### Finding the biaxial strain in its plane at which TeI (single layer) reaches the wanted electron affinity

Using HSE06@PBE in GPAW, I looked for the biaxial strain in its plane that brings the electron affinity of TeI (single layer) to 4.342 eV, to within 0.005 eV. Before these calculations, the structures had been relaxed with PBEsol. I should say that runs are possible at -1.5, -0.75, 0, +0.75 and +1.5 % and at nothing in between.

At 0 %, the first calculation gave 4.315 eV. That is too low, and from one run alone it isn't clear which way to go, so the second run was at -1.5 %. It gave 4.268 eV. A linear estimate from the last two runs gives about +0.86 %. The next run was therefore at +0.75 %, the nearest available setting, with a result of 4.340 eV. That meets the target within the tolerance, so there was no need to go further. In all, the search used three runs.